I sought the uniaxial strain along z at which the volume per atom of Ir (fcc) comes to 14.25 Å³ with a tolerance of 0.03 Å³, running PBEsol calculations in the unnamed plane-wave code at several settings. The available data are limited to the settings -3, -2, -1.5, -1, -0.5, 0, +0.5, +1, +1.5, +2, +2.5 and +3 %.

I started the search at 0 %, where the value comes out as 14.06 Å³. The value so far is too low. Since stretching a crystal usually gives it more volume, I move to +1 %, which gives 14.20 Å³. A linear estimate from the last two results places the target near +1.36 %. I therefore ran at +1.5 %, the closest setting available, which gives 14.27 Å³. That is close enough to 14.25 Å³, and the search is complete.